A search among crystals that contain iron for a given volume per atom

The search covers 14 crystals that contain iron, with a target volume per atom of 12.6 Å³ and a tolerance of 0.2 Å³. The volume per atom of one candidate at a time is calculated with PBE in VASP 6.6.1. Known values of mean atomic mass for all candidates are given below.

| candidate | structure | mean atomic mass (u) |
|---|---|---|
| TbFeCu4Sn | Pnma | 84.0 |
| Mn2FeCoP2 | Pmc2_1 | 47.8 |
| HfCrFeSn2 | P2_1/c | 104.8 |
| Mn2Fe2Ni3Pd | Pmmm | 63.0 |
| Zr6Fe8Cu15 | Fm-3m | 67.1 |
| Fe3Pd2Pt | P4/mmm | 95.9 |
| Zr2FeCo3 | R-3m | 69.2 |
| Fe2BiP | P-6m2 | 87.9 |
| Fe5Ni | P-3m1 | 56.3 |
| MnFeNiCu | Pmmm | 58.3 |
| Fe2SiO4 | spinel | 29.1 |
| La3Dy4Fe16 | I-42m | 85.2 |
| FeSbO4 | I4_1md | 40.3 |
| Fe5Pd | P-3m1 | 64.3 |

In earlier results for crystals that contain iron, the volume per atom is mostly larger when the mean atomic mass is higher. This relation is used to select the next candidate.

For La3Dy4Fe16, the first candidate, the volume per atom comes out as 17.0 Å³. This is above the target, so the next candidate has a lower mean atomic mass: Mn2FeCoP2, with a mean atomic mass of 47.8 u. It gives 11.3 Å³. A straight line through the last two results puts the target at a mean atomic mass of about 56.3 u. Of the remaining candidates, Fe5Ni comes nearest (56.3 u) and gives 11.8 Å³. The linear estimate from the last two results is a mean atomic mass of about 69.9 u. Zr2FeCo3, with 69.2 u, is the nearest remaining candidate. Its result is 13.9 Å³. Linear estimation from the last two results places the target near a mean atomic mass of 61.2 u. The closest remaining candidate is Mn2Fe2Ni3Pd, at 63.0 u, which gives 12.5 Å³. The result agrees with the target of 12.6 Å³ within the tolerance. The search ends with this crystal.